Screening of crystals of space group P2/m that contain oxygen by electronic permittivity

To identify which of 12 crystals of space group P2/m that contain oxygen had an electronic permittivity of 3.759 within 0.070, the candidates were calculated individually with PBEsol in VASP.

Values of the minimum direct gap for each candidate were available from earlier calculations and are listed in the following table.

| candidate | minimum direct gap (eV) |
|---|---|
| ScAlCu2O4 | 2.1 |
| Si3GeO8 | 3.8 |
| Mg4ZrSnO8 | 3.5 |
| SiGe2SnO8 | 1.7 |
| Si3SnO8 | 3.0 |
| SiGe3O8 | 2.2 |
| Mg4HfSnO8 | 3.5 |
| Hf2TiGeO8 | 2.2 |
| Zr2HfGeO8 | 1.8 |
| TiGe3O8 | 1.3 |
| Mg4TiSnO8 | 2.8 |
| Li2GaInO4 | 2.8 |

Earlier results for crystals of space group P2/m that contain oxygen showed that those with a larger minimum direct gap mostly had a lower electronic permittivity, and this guided the choice of candidates.

The first candidate was Si3GeO8, whose electronic permittivity came out as 3.663. To raise the result, a candidate with a smaller minimum direct gap was selected, namely Mg4HfSnO8 (3.5 eV). It gave 3.627. For Mg4HfSnO8, the result moved in the wrong direction, so the minimum direct gap alone did not determine the outcome. To raise the result, a candidate with a smaller minimum direct gap was selected, namely Si3SnO8 (3.0 eV). It gave 3.778. The crystal was therefore the one sought, and the search concluded.